## Picking a crystal by shear modulus among crystals that contain aluminium

The goal is a shear modulus of 61.23 GPa, within 3.00 GPa. There are 12 crystals that contain aluminium to choose from, and each is calculated with PBE in VASP 6.6.1 only when needed.

The table below lists the formation energy of every candidate, taken from earlier calculations.

| candidate | formation energy (eV/atom) |
|---|---|
| Y2ScAlN4 (R-3m) | -1.4999 |
| Al2InP3 (Imm2) | -0.4920 |
| Al6Sb5P (Cm) | -0.2185 |
| Al2CuAg (R3m) | -0.0352 |
| HfAl2 (cubic Laves) | -0.4421 |
| YAl2 (cubic Laves) | -0.5400 |
| YScAlN3 (C2/c) | -1.4139 |
| Ta3Al5 (P4/mmm) | -0.2285 |
| AlGa3Sb4 (P-43m) | -0.1623 |
| TiNbAl5Co (P4/mmm) | -0.2853 |
| Al3InSb2AsP (Pmm2) | -0.2554 |
| Al2CuIr (P4/mmm) | -0.5748 |

For crystals that contain aluminium, the formation energy and the shear modulus mostly move in opposite directions in earlier results, with a higher formation energy going with a lower shear modulus. The choice below follows this. The search begins with YScAlN3, whose shear modulus is 101.62 GPa. That is too high, so the next candidate should have a higher formation energy: Al2CuIr, with -0.5748 eV/atom. It gives 72.04 GPa. Taking a straight line through the last two points, the target falls at a formation energy of about -0.2682 eV/atom. Nearest among the rest is Al3InSb2AsP at -0.2554 eV/atom, giving 31.42 GPa. The last two results, joined by a straight line, point to a formation energy of about -0.4898 eV/atom. Of those left, Al2InP3 with -0.4920 eV/atom is nearest. It yields 41.28 GPa. With the value below the target, YAl2 is chosen for its lower formation energy of -0.5400 eV/atom. It yields 59.77 GPa. This crystal matches the target of 61.23 GPa within the tolerance, so it is the one we were looking for.